We seek the pressure at which BeSe (zinc blende) has a mean nearest-neighbour distance of 2.1379 Å, to within 0.0040 Å, and determine it with PBEsol calculations in VASP. We are restricted to the settings 0, 4, 8 and 12 GPa, since these are the only ones for which calculations can be run.

At 0 GPa, the starting point, the result is 2.2233 Å. It helps here to recall that pressure usually brings the atoms closer together. The value obtained so far is too high, so the next run uses 4 GPa, on the side this indicates, and yields 2.1894 Å.

The last step went the right way but not far enough, so the next run is made further on, at 8 GPa. It gives 2.1609 Å. A linear estimate from the last two runs places the target near 11.2 GPa. We take the nearest available setting, 12 GPa, and obtain 2.1363 Å. The result meets the target of 2.1379 Å within the tolerance, which ends the search after four runs.

For reference, the runs are gathered below in the sequence in which they were performed.

```
pressure (GPa)  mean nearest-neighbour distance (Å)
0                                            2.2233
4                                            2.1894
8                                            2.1609
12                                           2.1363
```